At which biaxial strain in the (001) plane does the density of Ba2NbFeO6 (Amm2) reach 6.21 g/cm³ within 0.01 g/cm³? Determined by calculations with CHGNet 0.3.0 in the chgnet package. Of all settings, only -1.5, -1, -0.5 and 0 % can be used for runs.

Starting at 0 %, the result is 6.13 g/cm³. −1 % comes next, because the value is too low and stretching a crystal usually lowers its density. It yields 6.21 g/cm³. The search is complete after two runs, as this result lies within tolerance.